Which of 11 crystals that contain tungsten has a mean nearest-neighbour distance of 2.2208 Å, within 0.0300 Å? I calculate the mean nearest-neighbour distance with revPBE in Quantum ESPRESSO, one candidate at a time.

The mean atomic mass of each candidate is already known and is listed below.

```
candidate          mean atomic mass (u)
WSi3C4 (P-43m)                       40
NbWC (P4/nmm)                        96
CoRu2W (P-6m2)                      111
WSi (CsCl type)                     106
NbWCN (P3m1)                         76
WN2 (P6_3/mmc)                       71
WP (WC type)                        107
WN (WC type)                         99
Co2Ru4WMo (P-6m2)                   100
WSiC2 (P-4m2)                        59
WMo2 (I4/mmm)                       125
```

Earlier results on crystals that contain tungsten link a higher mean atomic mass to a larger mean nearest-neighbour distance in most cases, and I rely on that when picking candidates.

I start with NbWC, whose mean nearest-neighbour distance comes out as 2.1120 Å. To bring the value up, I go to a crystal with a higher mean atomic mass: WSi (106 u). It gives 2.6538 Å. A linear estimate based on the last two results points to a mean atomic mass of about 98 u. With 99 u, WN is the closest candidate left. It gives 2.2093 Å. This crystal meets the requirement, so no further candidates need to be checked.